From a pool of 9 crystals that contain gallium, one candidate at a time is calculated with r2SCAN+D3(BJ) in GPAW, with the goal of finding a band gap of 0.94 eV to within 0.03 eV.

Previously computed values of the formation energy are collected for all candidates in the following table.

```
candidate    structure  formation energy (eV/atom)
GaInS2            P3m1                       −0.77
GaInTeSe        P6_3mc                       −0.48
GaIn3S4             Pm                       −0.77
Ga3InSe3S         P3m1                       −0.69
Ga4Se3S             Cm                       −0.72
GaTlS2           P-6m2                       −0.52
GaSb3Te2S4          Cm                       −0.32
GaP               R-3m                       −0.35
GaIn3Te2SeS         Cm                       −0.55
```

Previous results for crystals that contain gallium reveal an inverse correlation: those with a higher formation energy mostly exhibit a smaller band gap. This informs the order of evaluation.

1. The initial calculation, for GaInS2, returns a band gap of 1.47 eV.
2. The result is above the target, so GaTlS2, with a higher formation energy of −0.52 eV/atom, is calculated next and gives 0.74 eV.
3. From a linear estimate through the last two points, the target should lie at a formation energy of approximately −0.59 eV/atom. We therefore calculate GaIn3Te2SeS (−0.55 eV/atom), the nearest remaining candidate, obtaining 0.79 eV.
4. A straight line through the last two results places the target at a formation energy of about −0.64 eV/atom. Of the remaining candidates, Ga3InSe3S (−0.69 eV/atom) comes closest and gives 1.12 eV.

The search concludes without identifying a suitable crystal. The data gathered so far, together with the search criterion, place the required formation energy in the range −0.69 eV/atom to −0.55 eV/atom, yet no candidate still awaiting calculation lies in this range. The nearest value, 0.79 eV, belongs to GaIn3Te2SeS.